# Finding the biaxial strain in the (0001) plane that gives CdPbSe2 (R-3m) its desired volume per atom

At which biaxial strain in the (0001) plane does the volume per atom of CdPbSe2 (R-3m) reach 26.817 Å³, within 0.060 Å³? Calculations with r2SCAN in the unnamed code are used to answer this question. Within this study, a crystal can be computed at -1.5, 0, +1.5 and +3 % only.

Starting at +1.5 % gives a value of 26.429 Å³. It is well established that stretching a crystal usually gives it more volume. As the current result was too low, the setting +3 % was the sensible next choice, and it returned 26.808 Å³. With this result inside the tolerance, the search is complete after two runs.